The biaxial strain in the (0001) plane is varied for BP (P-6m2). The aim is a volume per atom of 14.89 Å³, with a tolerance of 0.06 Å³. GPAW computes each run with LDA. The search is limited to the settings -2, -1, 0, +1 and +2 %.

We start at 0 %. The result is 15.48 Å³. The value so far is too high. We know that stretching a crystal usually gives it more volume. The next setting is therefore -1 %. It gives 15.17 Å³. The linear estimate from the last two runs is about -1.9 %. We run the nearest setting, -2 %. The result is 14.86 Å³. The run at -2 % gives 14.86 Å³, which meets the target. In total, three runs were made.